# Finding the biaxial strain in the (001) plane at which CuAg2Sn (Pmn2_1) reaches a chosen mean nearest-neighbour distance

Using the unnamed code with r2SCAN, several runs were made to find the biaxial strain in the (001) plane at which CuAg2Sn (Pmn2_1) has a mean nearest-neighbour distance of 2.810 Å, allowing a difference of 0.001 Å. No settings other than -1.5, -1, -0.5 and 0 % can be used in the calculations.

At -1.5 %, the first calculation gives 2.808 Å.

Because stretching a crystal usually moves its atoms apart, and the value at this point is too low, it makes sense to move to -0.5 %. This run gave 2.821 Å.

With the target between the results for -1.5 % and -0.5 %, the setting -1 % is tried next. It gives 2.814 Å.

No setting gives a result within the tolerance. The settings -1.5 % and -1 % are next to each other, and the target of 2.810 Å falls between their results. Of the two, -1.5 % comes closest with 2.808 Å, and a linear interpolation places the target at roughly -1.33 %.